### Picking out one of the crystals that contain holmium by its volume per atom

Using PBE in VASP, we calculate the volume per atom of 16 crystals that contain holmium one at a time until one reaches 17.83 Å³, within 0.40 Å³. Below we list the mean atomic mass of the candidates, known beforehand.

```
candidate	structure	mean atomic mass (u)
HoMnIn4	Pmma	113
HoMn4Cr2Sn6	Cmm2	92
Ho2VMn5B2	P4/mbm	68
DyHoFeSn2	C2/m	124
Ho2Cr12As7	Pm	70
HoAl8Fe4	I4/mmm	46
Ho6GaCo2	Immm	131
HoGa4Co	Cmcm	84
Ho2In3Ni	P6_3/mmc	122
HoFe4Ge2	P4_2/mnm	76
Ho3Co2Ru6B6	Fmmm	76
Ho2Ga9Ni3	Cmcm	81
HoCo6Ge6	P6/mmm	73
HoMn4As12	Im-3	76
Ho5Fe2C7	Cmmm	73
HoNi10Mo2	Immm	73
```

Earlier results for crystals that contain holmium show that those with a higher mean atomic mass mostly have a larger volume per atom. We use this to guide the choice. We start with HoFe4Ge2, whose volume per atom comes out at 14.10 Å³. Too low. A higher mean atomic mass should help, so we try HoMn4Cr2Sn6 (92 u) and get 17.86 Å³. This is the crystal we are looking for, so the search stops here.